Finding a crystal with a chosen maximum zone-centre phonon frequency without LO shift among crystals of two elements

Which of 9 crystals of two elements has a maximum zone-centre phonon frequency without LO shift of 179 cm⁻¹, within 10 cm⁻¹? We calculate the maximum zone-centre phonon frequency without LO shift with WC in GPAW 26.7.0, one candidate after another.

For all candidates, the mean atomic mass is known in advance, as the following table shows.

```
candidate     structure  mean atomic mass (u)
YPb3         Cu3Au type                177.63
ZnO           rock salt                 40.69
NbPt          CsCl type                143.99
PdTe          NiAs type                117.01
K2Se       antifluorite                 52.39
CdO         zinc blende                 64.20
AlP         zinc blende                 28.98
NaH           rock salt                 12.00
CaCl2              Pnnm                 36.99
```

Among crystals of two elements, a higher mean atomic mass mostly goes with a lower maximum zone-centre phonon frequency without LO shift, according to earlier results. The search uses this to pick the next candidate.

We begin with NaH, which gives 521 cm⁻¹. To bring the result down, we take a crystal with a higher mean atomic mass, namely NbPt at 143.99 u. Its result is 29 cm⁻¹. The last two results, joined by a straight line, point to a mean atomic mass of about 103.75 u. Among the candidates left, PdTe with 117.01 u is nearest, and its result is 184 cm⁻¹. This crystal meets the target of 179 cm⁻¹, and the search stops.